## Matching of a target volume per atom within a set of crystals that contain arsenic

Among 14 crystals that contain arsenic, the one with a volume per atom of 14.9 Å³, within 0.3 Å³, is sought. The volume per atom is calculated for one candidate at a time with MACE-MPA-0+D3(BJ) in MACE.

The following table gives the known mean atomic mass of each candidate.

| candidate | structure | mean atomic mass (u) |
|---|---|---|
| Al5Sb2As3 | R3m | 60 |
| Sn3As4 | P-43m | 94 |
| Al5InAs2P4 | P1 | 44 |
| Al2GaIn2As5 | Cm | 73 |
| Ga4In3Sb4As3 | R3m | 95 |
| Sb3AsSe6 | Cm | 91 |
| Mg3ZnSi4As8 | P1 | 53 |
| La2AsN | P4/mmm | 92 |
| Al2GaAs3 | Imm2 | 58 |
| GaIn3AsP3 | Imm2 | 73 |
| NbAsO4 | Pmn2_1 | 39 |
| Al2Ga4AsP5 | Pmm2 | 47 |
| Al2Ga3InAs6 | C222 | 69 |
| Zn3In3As2PTe3 | Cm | 92 |

The choice of the next candidate was guided by earlier results for crystals that contain arsenic, according to which the volume per atom mostly rises with the mean atomic mass. A first calculation is performed for Al2Ga3InAs6 and yields a volume per atom of 23.8 Å³. A crystal with a lower mean atomic mass is required because the result lies above the target. NbAsO4, with a mean atomic mass of 39 u, is calculated next and gives 15.1 Å³. As this value lies within the tolerance of the target, the search among the crystals was concluded with this candidate.